We search 16 crystals of three elements for a density of states near the Fermi level of 0.34 states/eV per atom. The tolerance is 0.02 states/eV per atom. Candidates are calculated one after the other with WC in GPAW 26.7.0. Before these calculations, all structures had been relaxed with rev-vdW-DF2. The known mean atomic masses of the candidates are as follows.

| candidate | structure | mean atomic mass (u) |
|---|---|---|
| InBSb2 | Pmma | 92.3 |
| SiSbBr | P3m1 | 76.6 |
| TaSeS | R3m | 97.3 |
| AlCuS2 | Amm2 | 38.7 |
| ZrPdSe4 | P2/m | 85.6 |
| CoAuSb4 | C2/m | 123.8 |
| SiSbI | P3m1 | 92.2 |
| BiFeO3 | P4mm | 62.6 |
| TaFeS4 | P-6m2 | 60.8 |
| CuPbO2 | P4/nmm | 75.7 |
| NbMoSe4 | P-6m2 | 84.1 |
| AlCuTe2 | Amm2 | 86.4 |
| CoAuSn4 | C2/m | 121.8 |
| ReSeS | R3m | 99.1 |
| MnSnN2 | P3m1 | 50.4 |
| ZrPdTe4 | P2/m | 118.0 |

For crystals of three elements, mean atomic mass and density of states near the Fermi level mostly rise together in earlier results. A higher mean atomic mass therefore suggests a higher density of states near the Fermi level. We start with SiSbI. It gives 0.47 states/eV per atom. Since the value is too high, we try CuPbO2. Its mean atomic mass of 75.7 u is lower. The result is 0.26 states/eV per atom. By a straight line through the last two points, the target lies near a mean atomic mass of 82.0 u. We take NbMoSe4, with 84.1 u, and obtain 0.48 states/eV per atom. Linear estimate: a mean atomic mass of about 78.8 u. Nearest remaining candidate: SiSbBr, at 76.6 u. Result: 0.35 states/eV per atom. This is the crystal sought. In total, four runs were made.